We seek a crystal with a longitudinal speed of sound of 5.5 km/s, within 0.1 km/s, among 12 crystals that contain carbon. Each candidate is calculated in turn with PET-OMat-S, using UPET. The volume per atom of every candidate is known from earlier calculations. The following table collects these values.

```
candidate          volume per atom (Å³)
Hf3Nb3C2N4 (Cm)                  11.562
Hf5P4C (I4/m)                    16.946
Zr2PC (P-3m1)                    15.662
TaNb2C3 (P-3m1)                  11.368
Nb2V3WC3 (R3)                    12.314
Nb5CN4 (I4/m)                    11.172
NbSi3C4 (P3m1)                   11.468
Si8PbC (R3m)                     19.962
Hf2TaSiC2 (P3m1)                 14.013
Hf2TaNb2C5 (C2/m)                11.774
Zr3Hf3C2N4 (Pm)                  12.213
GeSn3C2 (P6_3mc)                 20.276
```

Among crystals that contain carbon, a larger volume per atom mostly goes with a smaller value of the longitudinal speed of sound, according to earlier results. The search uses this relation.

For the first candidate, Zr3Hf3C2N4, the longitudinal speed of sound is 6.6 km/s. Since the result is too high, a candidate with a larger volume per atom is chosen. Zr2PC has a volume per atom of 15.662 Å³ and gives 6.7 km/s. Contrary to the expected trend, Zr2PC takes the value further from the target. This shows that the volume per atom is not the only factor. The search continues. Since the result is too high, a candidate with a larger volume per atom is chosen. Si8PbC has a volume per atom of 19.962 Å³ and gives 5.5 km/s. This crystal meets the target of 5.5 km/s within the tolerance. Three runs were needed in total.